Goal: which of 12 crystals of space group I4_1/amd has a volume per atom of 18.9 Å³, within 0.8 Å³? Volume per atom calculated one candidate at a time, with revTPSS in VASP. Mean atomic mass is already known for every candidate. Listed below.

\begin{tabular}{lr}
\hline
candidate & mean atomic mass (u) \\
\hline
FeB & 33 \\
TiO2 & 27 \\
TlReS4 & 86 \\
SnO2 & 50 \\
TiSe2 & 69 \\
HfSnO4 & 60 \\
In & 115 \\
CrB & 31 \\
Si & 28 \\
MoB & 53 \\
Ti2N & 37 \\
Sb & 122 \\
\hline
\end{tabular}

For crystals of space group I4_1/amd, a higher mean atomic mass mostly goes with a larger volume per atom. That is from earlier results. We use it to pick the next candidate.

Run 1 is FeB. Its volume per atom comes out at 7.8 Å³. This is below the target, so a crystal with a higher mean atomic mass is next: TlReS4, with 86 u. It gives 30.2 Å³. Linear estimate: mean atomic mass near 59 u. Nearest remaining candidate is HfSnO4, at 60 u. Got 13.1 Å³. From the last two results, a straight line points to a mean atomic mass of about 69 u. Ran TiSe2 (69 u): 21.9 Å³. End of search. Going by the results and the rule used, the mean atomic mass we want is between 60 u and 69 u. No candidate left to try is in that window. Nearest so far: TiSe2 (21.9 Å³).